Among 12 crystals that contain phosphorus, I search for a minimum direct gap of 5.2 eV within 0.2 eV, using HSE06@PBE in GPAW for one candidate after another. The calculations start from structures previously relaxed with PBEsol. I already have the mean atomic mass for every candidate, as listed here.

```
candidate	structure	mean atomic mass (u)
Ga6SbAsP4	Cm	61.58
Sr3P4	Fdd2	55.25
CaMg2BiP	P3m1	65.73
GaAlP2	I-42d	39.66
AlGaIn4As5P	Cm	80.13
InPO4	I4_1/amd	34.96
BaPTe3	P2_1/c	110.22
BaZrP2O8	P-3m1	34.87
Al2In2As3P	Cm	67.42
AlGa5P6	Pm	46.79
B3SbAsP	Imm2	43.35
Al4SbAs2P	P-42m	51.31
```

My choice was guided by earlier results for crystals that contain phosphorus. In these, a higher mean atomic mass mostly comes with a smaller minimum direct gap.

For Al2In2As3P, the first candidate, I get 1.6 eV. The last result falls short, so I turn to BaZrP2O8, whose mean atomic mass of 34.87 u is lower. This gives 6.1 eV. A linear estimate from the last two results points to a mean atomic mass near 41.38 u. The closest remaining candidate is GaAlP2, at 39.66 u, which gives 2.3 eV. Drawing a straight line through the last two results, I expect the target at a mean atomic mass of about 36.00 u. InPO4, with 34.96 u, is nearest and gives 5.1 eV. This is the crystal I was looking for.